For 13 crystals of space group F-43m that contain cobalt, the question is which one has an elastic constant C11 of 324.7 GPa within 9.0 GPa. Runs use MACE-MPA-0 with MACE 0.3.16, one crystal at a time. The following values of formation energy come from earlier calculations on the candidates.

| candidate | formation energy (eV/atom) |
|---|---|
| AlCo4W | −0.067 |
| GaCoNiCu | −0.060 |
| NbFeCoSi | −0.374 |
| CoCuRePb | 0.781 |
| TiCo4W | −0.118 |
| CrCoCuPb | 0.468 |
| CoAuPtSn | 0.064 |
| Co2AgSn | 0.323 |
| Co2NiSn | 0.065 |
| FeCoCuPb | 0.433 |
| NbCo4W | −0.063 |
| AlCoNiCu | −0.185 |
| MnAlCoSi | −0.447 |

Within crystals of space group F-43m that contain cobalt, earlier data link a higher formation energy with a lower elastic constant C11 in most cases. This guides the choice, and the rule is not applied beyond crystals of space group F-43m that contain cobalt. The search begins with FeCoCuPb, whose elastic constant C11 comes out at 106.8 GPa. Too low: the search moves to a lower formation energy, choosing NbFeCoSi (−0.374 eV/atom). The result is 346.4 GPa. A linear estimate through the last two points gives a formation energy of about −0.301 eV/atom, so AlCoNiCu, at −0.185 eV/atom, is next. It yields 169.0 GPa. Search result: none. The expected formation energy lies between −0.374 eV/atom and −0.185 eV/atom, according to the search rule and the values computed so far. None of the untried candidates has a formation energy in this range. The closest value, 346.4 GPa, belongs to NbFeCoSi.